Calculations with PBEsol in Quantum ESPRESSO 7.5 determine which biaxial strain in the (001) plane brings the transverse speed of sound of C (diamond) to 12.29 km/s, within 0.02 km/s. The available settings are restricted to -2.4, -1.2, 0, +1.2 and +2.4 %.

The search starts at 0 %, which gives 12.20 km/s. Since the value is too low and its dependence on the setting is not yet known, a second run is made at +1.2 %. It gives 12.10 km/s. By a linear estimate through the last two points, the target lies at about -1.1 %. The next run uses -1.2 % and yields 12.29 km/s. This meets the target of 12.29 km/s within the tolerance, and the search is complete after three runs.